The question is which thickness of a film with (11-20) faces gives ZnSiN2 (R3m) a surface energy of 0.919 J/m², within 0.020 J/m². It is answered by calculations with PBE, carried out in VASP. Calculations are available only at the following settings: 4.6, 6.2, 7.7 and 9.2 Å.

A first calculation at 4.6 Å gives 1.267 J/m². The first run was made at a setting at one end of the range, and its value was too high, so only settings on one side remain. The next run therefore uses 6.2 Å, which gives 1.006 J/m². The change was in the right direction but too small. Going on to 7.7 Å gives 0.992 J/m². Continuing in the same direction, the next run is made at 9.2 Å, and gives 0.920 J/m². This value is acceptable, being within the tolerance, and the search concludes with four runs in all.